For TaW3Si8 (C2/m), we search for the shear strain between [001] and [010] that yields a mean nearest-neighbour distance of 2.617 Å within 0.001 Å, running PET-OMAD-S calculations in UPET. Only the settings 0, +1.2, +2.4 and +3.6 % enter the calculations, so the answer must come from among them.

A first run at +3.6 % returns 2.588 Å. The initial run, at the extreme setting, undershoots. Since nothing lies further out, the search continues inward with +2.4 %, which returns 2.600 Å. The linear estimate from the last two runs points to about +0.7 %. We run the nearest available setting, +1.2 %, and obtain 2.612 Å. The last step helps but does not reach the target. Moving on to 0 % yields 2.617 Å. This meets the target of 2.617 Å within the tolerance, so no further runs are needed.

The table below lists every run described above, in the order in which it was made.

| strain (%) | mean nearest-neighbour distance (Å) |
|---|---|
| 3.6 | 2.588 |
| 2.4 | 2.600 |
| 1.2 | 2.612 |
| 0 | 2.617 |